### Finding the strain along [001] under uniaxial stress that gives PtSn4 (Ccce) a set volume per atom

We want the strain along [001] under uniaxial stress at which the volume per atom of PtSn4 (Ccce) reaches 23.72 Å³, within 0.03 Å³. PET-MAD-S 1.6 calculations in UPET 0.3.1 answer this. Only a fixed set of settings is available: -3, -1.5, 0, +1.5 and +3 %.

At 0 % the calculation gives 24.02 Å³. Our current result is too high. Because stretching a crystal usually gives it more volume, we choose -1.5 % next. That run gives 23.86 Å³. A straight line through the last two runs reaches the target at about -2.8 %. The nearest available setting is -3 %. It gives 23.73 Å³. This meets the target of 23.72 Å³. The search ends.